### Searching crystals of three elements for a given volume per atom

Out of 14 crystals of three elements, which one has a volume per atom of 10.62 Å³, within 1.00 Å³? We calculate volume per atom one candidate at a time with PBEsol+D3(BJ)+ATM in GPAW. For guidance, this is the known mean atomic mass of each candidate:

```
candidate                   mean atomic mass (u)
Zr2AlSi (Amm2)                                59
SrFeO3 (cubic perovskite)                     38
BaTaO3 (cubic perovskite)                     73
CsPbBr3 (cubic perovskite)                   116
TaSeS (P3m1)                                  97
HfPbO3 (cubic perovskite)                     87
WSeS (P-3m1)                                  98
BaTiO3 (P4mm)                                 47
Ta2CN (P4/mmm)                                97
GaInAs2 (P-4m2)                               84
CsPbCl3 (cubic perovskite)                    89
BaPbO3 (cubic perovskite)                     79
MgCdS2 (P4/mmm)                               50
CsSnI3 (cubic perovskite)                    126
```

In crystals of three elements, the trend from earlier results is that the volume per atom is mostly larger where the mean atomic mass is higher. We'll let that guide the choice. The first candidate is CsPbCl3, which gives 34.13 Å³. The value being too high, the search turns to SrFeO3, which has a lower mean atomic mass (38 u). Its calculated value is 10.77 Å³. So this is the crystal we were looking for.